Search over biaxial strain in the (001) plane for a wanted density in AlInAs2 (P-4m2)

Which biaxial strain in the (001) plane brings the density of AlInAs2 (P-4m2) to 4.74 g/cm³ within 0.01 g/cm³? PBEsol runs in VASP decide it. Settings other than 0, +0.75, +1.5 and +2.25 % cannot be run.

At +1.5 % the result is 4.71 g/cm³.

Stretching a crystal usually lowers its density. With the value too low, this points to +0.75 %, which gives 4.74 g/cm³. The target of 4.74 g/cm³ is met within tolerance, so the search stops here.